We look for the pressure that gives Zn3AlInO6 (R3m) a density of 5.56 g/cm³, within 0.02 g/cm³, using PBEsol calculations in VASP 6.6.1. Runs can only be set up at the following settings: 0, 2.5, 5, 7.5 and 10 GPa.

The first run, at 0 GPa, gives 5.50 g/cm³. So far the result is too low, and it is known that pressure raises the density. The search therefore continues with 5 GPa and obtains 5.68 g/cm³. Drawing a straight line through the last two results gives an estimate of about 1.7 GPa. We run at 2.5 GPa, the nearest available setting, and get 5.59 g/cm³. Between the neighbouring settings 0 GPa and 2.5 GPa, the results bracket 5.56 g/cm³, yet both miss the tolerance. Of the two, 2.5 GPa comes closest with 5.59 g/cm³. Interpolating linearly, the target would be reached near 1.7 GPa.